### Choice of the biaxial strain in the (001) plane for a given volume per atom of HfTiCN (P4/mmm)

Calculations with PBE in VASP are used to find at which biaxial strain in the (001) plane the volume per atom of HfTiCN (P4/mmm) comes to 11.33 Å³, within 0.01 Å³. The available settings are 0, +0.5, +1 and +1.5 %. No other settings can be run.

The search begins at +0.5 %, which gives 11.15 Å³. So far the value is too low. We know that stretching a crystal usually gives it more volume. The search therefore moves to +1 % and obtains 11.24 Å³. A linear estimate from the last two runs puts the target near +1.50 %. We run at +1.5 %, the closest setting, and get 11.32 Å³. This is within the tolerance, so the search ends.